## Screening films that contain nitrogen by ionisation energy

Target: an ionisation energy of 6.10 eV, within 0.10 eV. Candidates: 14 films that contain nitrogen. Each is calculated with PBE0@PBE in GPAW 26.7.0, one at a time. Structures were taken from an earlier relaxation with PBE.

Earlier calculations provide the band gap for all candidates. They are listed here.

```
candidate        crystal structure                     film  band gap (eV)
Li2CN2(100)                 I4/mmm                    7.4 Å           5.29
Si2CN4(100)                   Aea2                   13.8 Å           5.87
Li2SnN2(10-11)               P-3m1                   10.1 Å           2.72
Si3N4(0001)                 P6_3/m                    7.3 Å           4.01
TaNO(001)                   P2_1/c                    7.7 Å           3.86
InAlN2(11-20)                 P3m1                   10.0 Å           2.63
AlNO4(100)                     I-4                    6.9 Å           5.15
AlBN2(11-20)                  P3m1                    7.2 Å           4.37
HfAlN2F(11-20)               P-6m2                   10.0 Å           2.34
Al4InN5(10-10)                   –  14 Å, In at the surface           2.43
AlGaB2N4(11-20)               P3m1                    4.3 Å           3.53
Si2N2O(010)                 Cmc2_1                    8.3 Å           5.15
InN(11-20)                       –   7 Å, In at the surface           1.67
YAl2InN4(11-20)               P3m1                    6.8 Å           3.16
```

Among films that contain nitrogen, earlier results link a larger band gap to a higher ionisation energy in most cases. We use this to choose. We start with HfAlN2F(11-20), which gives 5.40 eV. To bring the value up, a crystal with a larger band gap is chosen. This is YAl2InN4(11-20) (3.16 eV), which gives 5.65 eV. The linear estimate for the band gap is about 4.64 eV. AlBN2(11-20) comes closest among the remaining candidates, at 4.37 eV. Result: 6.20 eV. This is the crystal sought. The search ends after three runs.